## GeSnTeS (P4/mmm): finding the pressure that gives a chosen lattice parameter c

At what pressure does the lattice parameter c of GeSnTeS (P4/mmm) reach 6.031 Å, within 0.005 Å? Calculations with r2SCAN+SOC in VASP 6.6.1 answer this question. Runs are possible at 0, 1, 2 and 3 GPa and at no other setting.

We begin at 1 GPa. The result is 5.995 Å. The current value is too low. Since pressure usually shortens the lattice parameters, the setting should move accordingly. The next run uses 0 GPa. Its value is 6.033 Å. With this result the target is met within the tolerance. In total the search took two runs. Interpolation puts the setting for exactly 6.031 Å at about 0.05 GPa.